## Search over share of Sb replaced by As for a wanted density in AlGaIn2Sb4 (Pmm2)

Goal: the share of Sb replaced by As at which AlGaIn2Sb4 (Pmm2) has a density of 5.117 g/cm³, within 0.010 g/cm³. Calculations with PBEsol in VASP. Settings other than 0, 25, 62.5, 87.5 and 100 % cannot be run.

Run 1, at 25 %, gives 5.303 g/cm³.

The result is too high. To find the direction, a run at 87.5 % follows: 5.167 g/cm³.

Moving further the same way, to 100 %: 5.122 g/cm³.

This is within tolerance, and the search ends after three runs.